This search looks for the pressure at which Al2Au (antifluorite) has a mean nearest-neighbour distance of 2.5957 Å, within 0.0020 Å. Each run uses PET-OMat-S in UPET. Runs are available only at 0, 1.5, 3 and 6 GPa.

Starting at 0 GPa, the calculation gives 2.6194 Å. So far the result is too high. Because pressure usually brings the atoms closer together, the search moved to 1.5 GPa. That run gave 2.6052 Å. A straight line through the last two runs reaches the target at about 2.5 GPa. The nearest available setting is 3 GPa. It gives 2.5964 Å. The target of 2.5957 Å is reached within the tolerance. The search ends here after three runs.